Which of 10 films with (100) faces has a minimum direct gap of 3.734 eV, within 0.100 eV? The minimum direct gap is calculated with PBEsol in VASP 6.6.1, one candidate at a time. The table lists the mean nearest-neighbour distance of each candidate from earlier calculations.

```
candidate        crystal structure    film  mean nearest-neighbour distance (Å)
AlInAsP(100)                Pmn2_1   8.2 Å                               2.4158
RbKS3(100)                  Cmc2_1  11.0 Å                               2.5096
Bi2Se2O(100)                P4/nmm   8.1 Å                               2.4693
Ga3As2N(100)                  Imm2   5.6 Å                               2.0952
GaIn4Sb5(100)                 Imm2   9.1 Å                               2.7482
BaSrHf2O6(100)               I-42m  11.6 Å                               2.1271
Li2GeO3(100)                Cmc2_1   9.6 Å                               1.7968
Mg2HgTe2Se(100)               Imm2   4.5 Å                               2.6505
Ga2O3(100)                    C2/m   6.0 Å                               1.8661
Al5SbAs4(100)                I-4m2   8.2 Å                               2.4635
```

Earlier results for films with (100) faces show that those with a larger mean nearest-neighbour distance mostly have a smaller minimum direct gap. This trend guided the choice of candidates.

First, Mg2HgTe2Se(100) is calculated: 1.852 eV. The target lies above this value, so BaSrHf2O6(100), at a smaller mean nearest-neighbour distance of 2.1271 Å, is calculated next: 3.785 eV. This crystal meets the target of 3.734 eV, so the search stops here.